# Finding the strain along [0001] under uniaxial stress that gives ScNi6AsP3 (P-6m2) the uniaxial stress we want

Here we're looking for the strain along [0001] under uniaxial stress that gives ScNi6AsP3 (P-6m2) a uniaxial stress of 4.076 GPa, within 0.400 GPa. The calculations are done with rev-vdW-DF2 in VASP. The runs are limited to -2.4, -1.2, +1.2 and +2.4 %, with nothing in between.

Starting at -2.4 %, we get -3.851 GPa. The value so far is too low, and we know that more stretching needs more tensile stress. That points us to -1.2 %, which gives -1.999 GPa. If you draw a straight line through the last two points, it reaches the target near +2.7 %. So we go to +2.4 %, the closest available, and get 4.205 GPa. That's within the tolerance of the target, so we can stop here.

For reference, this is the full list of runs, kept in the order we ran them.

| strain (%) | uniaxial stress (GPa) |
|---|---|
| -2.4 | -3.851 |
| -1.2 | -1.999 |
| 2.4 | 4.205 |